We want to find the share of Na replaced by Li at which NaH (rock salt) attains an effective hole mass of 0.668 mₑ, to within 0.050 mₑ. This is done with a series of calculations using PBEsol in VASP. The calculations, however, can only be carried out at 0, 25, 50 and 100 %, and at no other settings.

The first run, at 100 %, gives 0.374 mₑ. The first run already used a setting at one end of the available range, and its value came out too low. Only settings on one side of it are therefore left to try, so the search moves on to 50 %, which gives 0.647 mₑ. That is within the tolerance around the target of 0.668 mₑ, which brings the search to an end.